Among 12 crystals that contain iron, we seek one with a net spin moment per atom of 1.40 μB within 0.07 μB. The net spin moment per atom is calculated for one candidate at a time with PBEsol in GPAW.

Previously calculated values of the density of states near the Fermi level are available for all candidates and are reported in the table that follows.

\begin{tabular}{lrr}
\hline
candidate & structure & DOS within 0.2 eV of the Fermi level (states/eV per atom) \\
\hline
Ba2FePbO6 & Fm-3m & 0.1 \\
Fe3Ge2 & P-6m2 & 0.8 \\
FeNiPd2 & P4/mmm & 0.8 \\
FePt3B4 & Cm & 0.3 \\
Fe3Ni4Pt & Pmmm & 0.9 \\
CrFeCoAg & F-43m & 1.6 \\
CrFe3 & P4/mmm & 1.0 \\
FeRu & R-3m & 1.3 \\
FePt & I4\_1/amd & 0.9 \\
MnFe6Ge & P4/mmm & 1.1 \\
Sc3FeC4 & Immm & 0.4 \\
Fe6NiPd & P4/mmm & 1.0 \\
\hline
\end{tabular}

Among crystals that contain iron, previous calculations indicate that a higher density of states near the Fermi level generally accompanies a larger net spin moment per atom, and the selection is made accordingly.

Calculation of the net spin moment per atom of Fe3Ge2, the first candidate, gives 1.05 μB. This result is too low, so a crystal with a higher density of states near the Fermi level is chosen next: CrFe3, with a density of states near the Fermi level of 1.0 states/eV per atom. It gives 1.44 μB. Its result meets the target of 1.40 μB, so this is the crystal that was looked for.